### Searching films with (100) faces that contain oxygen for a crystal with a given ionisation energy

For 9 films with (100) faces that contain oxygen, the ionisation energy is calculated with PBE+D3 in CP2K, candidate by candidate, until one reaches 5.5 eV within 0.1 eV. These calculations start from structures relaxed with another method, PBE.

Values of the band gap, known from earlier calculations, are available for every candidate:

| candidate | crystal structure | film | band gap (eV) |
|---|---|---|---|
| Mg3Zn2O5(100) | C2/m | 8.7 Å | 0.0 |
| InHO2(100) | Pmn2_1 | 6.7 Å | 1.6 |
| SnCO4(100) | I-4 | 4.8 Å | 1.8 |
| MgZnO2(100) | Pmn2_1 | 8.3 Å | 2.1 |
| CuBiSeO(100) | P4/nmm | 7.9 Å | 0.5 |
| SnO2(100) | I4/m | 5.4 Å | 0.2 |
| Mg5CdO6(100) | C2/m | 9.2 Å | 1.0 |
| SnSiO4(100) | P-42_1m | 6.8 Å | 1.9 |
| GeO2(100) | Pbcn | 6.6 Å | 1.8 |

In films with (100) faces that contain oxygen, the ionisation energy is mostly higher when the band gap is larger, as earlier results show. The search uses this trend to pick candidates.

Calculation of Mg3Zn2O5(100) comes first and gives 4.2 eV.

Too low. The next candidate, Mg5CdO6(100), has a larger band gap of 1.0 eV and gives 4.6 eV.

The result is too low, so the next candidate has a larger band gap: InHO2(100), with 1.6 eV. It gives 6.7 eV.

The search ends without a match. Based on the results so far and the rule that guided the search, the wanted crystal should have a band gap between 1.0 eV and 1.6 eV, but none of the untried candidates falls in this range. The closest result came from Mg5CdO6(100), with 4.6 eV.